The question is which of the 8 crystals of space group Pnma reaches an effective electron mass of 0.292 mₑ within 0.040 mₑ. Each candidate gets its own calculation with r2SCAN+D3(BJ) in the unnamed code.

The minimum direct gap of each candidate is known from earlier calculations. The table lists it.

```
candidate	minimum direct gap (eV)
H4SeCN2	3.333
BiBrO	3.317
Se2C	2.488
BiTeBr	1.494
H9C14I	2.744
TeH4CN2	3.025
BiSBr	2.373
BiSeBr	1.997
```

For crystals of space group Pnma, earlier results link minimum direct gap and effective electron mass. A larger minimum direct gap usually comes with a larger effective electron mass. The next candidate is chosen on this basis. The search starts with BiSBr, whose effective electron mass is 0.433 mₑ. This is above the target. A candidate with a smaller minimum direct gap is needed, and BiSeBr (1.997 eV) is chosen. It gives 0.332 mₑ. BiSeBr meets the target with 0.332 mₑ. That took two runs.